Among 12 crystals of three elements, one with a band gap of 1.1 eV within 0.1 eV is sought. Candidates are calculated one after another using LDA in SIESTA. A relaxation with HSE06 preceded these calculations and supplied the crystal structures.

The table below lists the candidates together with their known mean atomic mass.

```json
[
  {"candidate": "SrSnO3", "structure": "Pnma", "mean atomic mass (u)": 51},
  {"candidate": "Al2BAs3", "structure": "Imm2", "mean atomic mass (u)": 48},
  {"candidate": "Ba2SnO4", "structure": "I4/mmm", "mean atomic mass (u)": 65},
  {"candidate": "GaCuTe2", "structure": "I-42d", "mean atomic mass (u)": 97},
  {"candidate": "AgSbS2", "structure": "Pnma", "mean atomic mass (u)": 73},
  {"candidate": "MgZrO3", "structure": "Imma", "mean atomic mass (u)": 33},
  {"candidate": "Sn2Bi2O7", "structure": "Fd-3m", "mean atomic mass (u)": 70},
  {"candidate": "CdPb4Te5", "structure": "C2/m", "mean atomic mass (u)": 158},
  {"candidate": "Ba2SO", "structure": "Pmma", "mean atomic mass (u)": 81},
  {"candidate": "TaGaO4", "structure": "P2/c", "mean atomic mass (u)": 52},
  {"candidate": "CdGeP2", "structure": "I-42d", "mean atomic mass (u)": 62},
  {"candidate": "Ag2GeS3", "structure": "Cmc2_1", "mean atomic mass (u)": 64}
]
```

For crystals of three elements, previous results show a smaller band gap in most cases where the mean atomic mass is higher. This relation directs the search. The search begins with Sn2Bi2O7, whose band gap comes out as 2.7 eV. The value lies above the target. The search therefore moves to Ba2SO, with a higher mean atomic mass of 81 u, and obtains 1.1 eV. This crystal is therefore the one sought, and the search ends.